Problem: at which pressure does the basal-plane product of resistivity and mean free path of AuSn (NiAs type) reach 10.217 ×10⁻¹⁶ Ω m², to within 0.010 ×10⁻¹⁶ Ω m²? We answer this with PBEsol calculations in the unnamed plane-wave code. Keep in mind that calculations are available only at 0, 2, 4 and 6 GPa, so the answer has to be one of these settings.

Starting at 0 GPa, we find 10.334 ×10⁻¹⁶ Ω m². Result of the first run, at an extreme setting: too high. Settings on one side are therefore excluded, and 4 GPa is run next. It gives 10.110 ×10⁻¹⁶ Ω m². A straight line through the last two runs reaches the target at about 2.1 GPa. The nearest available setting is 2 GPa, which gives 10.210 ×10⁻¹⁶ Ω m². The result lies within the tolerance, and we are done.